Finding the strain along [0001] under uniaxial stress that sets the density of LuYO3 (P3m1)

The target is a density of 8.09 g/cm³ for LuYO3 (P3m1), with a tolerance of 0.01 g/cm³. The strain along [0001] under uniaxial stress is varied, and each setting is calculated with AM05 in Quantum ESPRESSO 7.5. Only the values 0, +0.8, +1.6 and +2.4 % can be sampled in the calculations.

The first run, at 0 %, gives 8.15 g/cm³.

The value is too high at this point. We moved to +1.6 %, since stretching a crystal usually lowers its density. The new value is 8.09 g/cm³.

The result is within the tolerance, so the search stops. In total we made two runs.